The aim is to find a crystal among 10 crystals that contain sodium whose band gap is 1.6 eV, accurate to 0.1 eV. Candidates are run one at a time with B3LYP in VASP 6.6.1. For the structures, we used geometries relaxed with PBEsol. We already have the mean atomic mass for all the candidates. It is given in the table below.

| candidate | mean atomic mass (u) |
|---|---|
| NaCrS2 (R-3m) | 35 |
| Na2PdI6 (Fm-3m) | 102 |
| NaNO3 (R-3c) | 17 |
| NaCu7O4 (P2/m) | 44 |
| NaBiS2 (Cmmm) | 74 |
| Na2HIO (Pnma) | 38 |
| Na3Sb (P6_3/mmc) | 48 |
| Na2LiY3S6 (C2/m) | 43 |
| NaMnO2 (P-1) | 27 |
| NaInF4 (R-3m) | 36 |

Previous results for crystals that contain sodium point to a trend: a higher mean atomic mass mostly comes with a smaller band gap. The search follows this trend.

1. A first calculation, for NaCrS2, yields a band gap of 2.8 eV.
2. Since the value is too high, a crystal with a higher mean atomic mass comes next. That is Na3Sb, at 48 u, and it yields 1.6 eV.

The result meets the target of 1.6 eV, so this is the crystal we wanted.